The aim of this part of the work was to locate the biaxial strain in the (0001) plane for which the density of In2SeS (P-6m2) equals 5.00 g/cm³ within a tolerance of 0.01 g/cm³. The calculations were carried out with PBE+D3 in CP2K 2026.2. Since runs are possible only at -1.6, -0.8, 0, +0.8 and +1.6 %, the answer is restricted to these values.

An initial calculation at +1.6 % yields 4.85 g/cm³. It is known that stretching a crystal usually lowers its density. As the current result was too low, this pointed to 0 % as the next setting, and the run there gave 4.95 g/cm³. From a linear estimate through the previous two runs, the target should lie at about -0.80 %. The closest setting that can be used is -0.8 %, and it gives 5.00 g/cm³. This value lies within the tolerance, so the search was complete after three runs.